Among 15 crystals of space group I-42d, one with a band gap of 2.3 eV is sought. The tolerance is 0.1 eV. Candidates are calculated one after another with r2SCAN in the unnamed code.

Previous calculations provide the mean nearest-neighbour distance of all candidates. The table below lists them.

```
candidate   mean nearest-neighbour distance (Å)
ZnSnP2                                    2.415
ZnSiAs2                                   2.388
LiInS2                                    2.448
AgBS2                                     2.101
Lu2SnTe                                   2.922
Ga2GeS                                    2.420
CdGeP2                                    2.394
Hf2AlPt2Sb                                2.667
Ge2SiN4                                   1.770
SnS2                                      2.411
ZnSiBi2                                   2.705
SnO2                                      1.943
InAuS2                                    2.498
In2AsP                                    2.583
AlGaBi2                                   2.752
```

Among crystals of space group I-42d, a larger mean nearest-neighbour distance mostly goes with a smaller band gap. The search uses this to pick candidates.

1. The first candidate is InAuS2. Its band gap comes out as 0.0 eV.
2. The value is below the target. The next candidate should have a smaller mean nearest-neighbour distance. Ge2SiN4 has 1.770 Å, and it gives 3.2 eV.
3. By a straight line through the last two points, the target lies near a mean nearest-neighbour distance of 1.975 Å. Of the candidates left, SnO2 is closest, with 1.943 Å. It yields 3.0 eV.
4. This result is too high. A crystal with a larger mean nearest-neighbour distance is therefore next. This is AgBS2, with a mean nearest-neighbour distance of 2.101 Å. It gives 2.3 eV.

This is within the tolerance. This crystal is the one sought.